At which share of B replaced by Ga the entropy at 298 K of BP (zinc blende) comes to 12.41 J/(K·mol of atoms), within 0.80 J/(K·mol of atoms), is settled here by calculations with PET-OMAD-S in UPET. Only the settings 0, 25, 50, 75 and 100 % were available for the runs.

The first run, at 75 %, gives 23.29 J/(K·mol of atoms). Since the value is too high and one run alone cannot show the direction, a second run follows at 25 %, giving 14.65 J/(K·mol of atoms). Since the last step did not go far enough, 0 % comes next, giving 10.68 J/(K·mol of atoms). No setting reaches the target. The neighbouring settings 0 % and 25 % give results on either side of 12.41 J/(K·mol of atoms), but neither lies within the tolerance. The closer of the two is 0 %, with 10.68 J/(K·mol of atoms). A straight line between the two results reaches the target at about 11 %.